In search of the right biaxial strain in the (0001) plane: the band gap of GaN (wurtzite)

The aim here is to find the biaxial strain in the (0001) plane at which GaN (wurtzite) attains a band gap of 1.84 eV, to within 0.01 eV. The answer comes from calculations with PBEsol, run in Quantum ESPRESSO. Calculations are available only at the following settings: -0.75, 0, +0.75 and +1.5 %.

An initial run is made at +1.5 %, and it gives 1.73 eV.

The search began at the very edge of the available settings, and that first result fell short. The next step was therefore +0.75 %, and it produced 1.84 eV.

With this result inside the tolerance, the search is complete after two runs.